# Finding a suitable minimum direct gap among crystals that contain lithium

The task was to find which of 9 crystals that contain lithium had a minimum direct gap of 7.006 eV, within 0.200 eV. The minimum direct gap was calculated with RPBE in Quantum ESPRESSO 7.5 for one candidate at a time. All crystals had first been relaxed with PBEsol, and these structures were then used for the calculations. Before the search began, the mean atomic mass of each candidate was known. It is given below.

| candidate | structure | mean atomic mass (u) |
|---|---|---|
| Li2TaNbO6 | R-3 | 38.37 |
| LiBiS2 | R-3m | 70.01 |
| Li2TaNbO6 | R3 | 38.37 |
| LiScS2 | R-3m | 29.00 |
| Na2LiAlF6 | Fm-3m | 19.39 |
| LiZnAgS2 | I-4m2 | 48.86 |
| Cs2LiBiBr6 | Fm-3m | 96.12 |
| Na2LiInF6 | Fm-3m | 28.17 |
| LiYS2 | R-3m | 39.99 |

Earlier results showed a trend for crystals that contain lithium: those with a higher mean atomic mass mostly had a smaller minimum direct gap. This guided which candidate was tried.

1. First, Cs2LiBiBr6 was calculated, giving a minimum direct gap of 3.389 eV.
2. Since the result was below the target, I moved to a lower mean atomic mass and took LiYS2 (39.99 u). This gave 2.990 eV.
3. For LiYS2, the result went the wrong way, against the rule of thumb. The mean atomic mass was therefore not the whole story, and the search continued. To bring the value up, a candidate with a lower mean atomic mass was needed. The choice was Na2LiAlF6, at 19.39 u, and its result was 7.126 eV.

This met the target: Na2LiAlF6 gave 7.126 eV, and three runs had been needed in total.